**Target band gap of GaCdAsS (R3m) via control of share of Ga replaced by Al**

Objective: find the share of Ga replaced by Al at which the band gap of GaCdAsS (R3m) reaches 1.63 eV within 0.04 eV. Each run is an r2SCAN calculation in the unnamed plane-wave code. Runs are available only at the following settings: 0, 25, 50, 75 and 100 %.

The initial calculation at 75 % yields 1.56 eV. Since the value falls short of the target and a single point gives no slope, a run at 25 % follows. Result: 1.20 eV. Reversing direction, the run at 100 % gives 1.75 eV. Since the target of 1.63 eV lies between the results for the adjacent settings 75 % and 100 %, and neither is within the tolerance, the search stops here. Best result: 75 %, with 1.56 eV. The straight line joining both results crosses the target at roughly 84 %.